A screen of crystals of space group Fm-3m by net spin moment per atom

Which of 11 crystals of space group Fm-3m reaches a net spin moment per atom of 2.646 μB, to within 0.100 μB? Candidates are calculated in turn with r2SCAN+rVV10 in the unnamed plane-wave code.

Earlier calculations give the mean nearest-neighbour distance of each candidate, listed in the table below.

```json
[
  {"candidate": "La2ZrCoO6", "mean nearest-neighbour distance (Å)": 2.155},
  {"candidate": "ZrVF6", "mean nearest-neighbour distance (Å)": 2.017},
  {"candidate": "Li6MnCl8", "mean nearest-neighbour distance (Å)": 2.533},
  {"candidate": "Fe7Ru", "mean nearest-neighbour distance (Å)": 2.600},
  {"candidate": "TiCoF6", "mean nearest-neighbour distance (Å)": 1.885},
  {"candidate": "MnFe7", "mean nearest-neighbour distance (Å)": 2.593},
  {"candidate": "CoSnF6", "mean nearest-neighbour distance (Å)": 1.970},
  {"candidate": "ZrNiF6", "mean nearest-neighbour distance (Å)": 1.984},
  {"candidate": "La2AlFeO6", "mean nearest-neighbour distance (Å)": 2.050},
  {"candidate": "Fe7Ni", "mean nearest-neighbour distance (Å)": 2.554},
  {"candidate": "Fe7Cu", "mean nearest-neighbour distance (Å)": 2.559}
]
```

Earlier results show a trend among crystals of space group Fm-3m: the mean nearest-neighbour distance and the net spin moment per atom mostly rise together, so a larger mean nearest-neighbour distance points to a larger net spin moment per atom. The candidates are chosen accordingly.

First, CoSnF6 is calculated, giving a net spin moment per atom of 0.375 μB.

Since the result falls short of the target, the next choice is Li6MnCl8, whose mean nearest-neighbour distance of 2.533 Å is larger. It yields 0.333 μB.

Contrary to the rule of thumb, Li6MnCl8 takes the value further from the target, which shows that the mean nearest-neighbour distance alone does not decide it. The search goes on. The next candidate, Fe7Ru, has a larger mean nearest-neighbour distance of 2.600 Å, chosen because the last result was too low. Its result is 2.656 μB.

This crystal meets the target of 2.646 μB, so the search ends after three runs.